# Density of AgW (CsCl type) as a function of pressure

This section searches for the pressure that gives AgW (CsCl type) a density of 15.44 g/cm³, with a tolerance of 0.02 g/cm³. All runs use LDA, as implemented in Quantum ESPRESSO. The available settings are limited to 0, 2, 4 and 8 GPa.

A first calculation at 2 GPa gives 15.57 g/cm³. Given that pressure raises the density and that the present value is too high, the next run uses 0 GPa. Its result is 15.45 g/cm³. This run is within the tolerance, and the search concludes after two runs.